**Tuning the volume per atom of Mn2ZnTe4 (spinel) by biaxial strain in the (111) plane**

The question is which biaxial strain in the (111) plane gives Mn2ZnTe4 (spinel) a volume per atom of 27.940 Å³, allowing 0.020 Å³. It is settled by CHGNet 0.3.0 calculations in the chgnet package. The data cover the settings -1.5, -0.75, 0, +0.75 and +1.5 % and no others.

The first run, at 0 %, gives 27.761 Å³. The value so far is too low. Since stretching a crystal usually gives it more volume, the next setting is +1.5 %, on the side this points to. It gives 27.943 Å³. Here the result is close enough to 27.940 Å³ to fall within the tolerance, which ends the search.